Calculations with PET-MAD-S 1.6 in UPET were used to locate the pressure at which the lattice parameter c of W3MoO12 (I4mm) came to 7.89 Å, within 0.02 Å. Only the settings 0, 3, 6 and 12 GPa were available for the calculations.

A first calculation was performed at 0 GPa and yielded 8.04 Å.

Because pressure usually shortens the lattice parameters and the last result was too high, the search proceeded to 3 GPa. This run gave 7.90 Å. This met the target of 7.89 Å within the tolerance, completing the search after two runs.